We search for the strain along [11-20] under uniaxial stress that brings the volume per atom of Bi2TeSe2 (R-3m) to 30.78 Å³ within 0.01 Å³, using PET-MAD-S 1.6+D3(BJ) in UPET. Runs are available at -0.8, 0, +0.8 and +1.6 % and at no other setting.

Our first run uses 0 % and returns 30.70 Å³. With the value too low, the study turns to the side that the physics favours, because stretching a crystal usually gives it more volume. It runs +1.6 % and obtains 30.85 Å³. From the last two runs, a linear estimate puts the target at about +0.85 %. The run at +0.8 %, the nearest available setting, returns 30.78 Å³. This is within the tolerance, so the search ends.